This search covers 11 crystals of space group P4mm. The goal is a formation energy of -0.941 eV/atom within 0.050 eV/atom, and candidates are calculated one after another using r2SCAN+D3(BJ) in VASP.

The table below lists the mean nearest-neighbour distance of each candidate, taken from earlier calculations.

| candidate | mean nearest-neighbour distance (Å) |
|---|---|
| SnPbO2 | 2.225 |
| ZnCdSnO3 | 2.127 |
| Cu2TeS | 2.360 |
| ZnSn5O6 | 2.161 |
| MgTiO3 | 1.875 |
| MgSn5O6 | 2.154 |
| MgGeO3 | 1.850 |
| CuSnO2 | 2.005 |
| CuSn5O6 | 2.147 |
| CdCuSnO3 | 2.091 |
| MgSnO3 | 1.999 |

For crystals of space group P4mm, previous results indicate that the formation energy mostly rises with the mean nearest-neighbour distance: a larger mean nearest-neighbour distance tends to mean a higher formation energy. The choice of candidate follows this trend.

Run 1: MgGeO3, giving -2.128 eV/atom. That is below the target, so the next candidate should have a larger mean nearest-neighbour distance: CdCuSnO3, whose mean nearest-neighbour distance is 2.091 Å. It gives -0.944 eV/atom. This is close enough to the target, and the search among the candidates ends here after two runs.